**The in-plane stress of TiSiC2 (P3m1) as a function of biaxial strain in the (0001) plane: locating a target value**

At which biaxial strain in the (0001) plane does TiSiC2 (P3m1) reach an in-plane stress of 7.05 GPa, within 0.80 GPa? We determine this by PBE calculations with VASP. No settings other than -2.4, -1.2, +1.2 and +2.4 % can be used for a run.

The starting point is -2.4 %, with a result of -8.25 GPa. Known from physics: more stretching needs more tensile stress. With the current value too low, the search moves to -1.2 % and obtains -3.91 GPa. Right direction, not far enough. A run at +1.2 % gives 3.54 GPa. From a linear estimate through the two most recent runs, the target should lie at about +2.3 %. The next run is at +2.4 %, the nearest available setting, and gives 6.75 GPa. With this, the target of 7.05 GPa is met within the tolerance, and the search stops.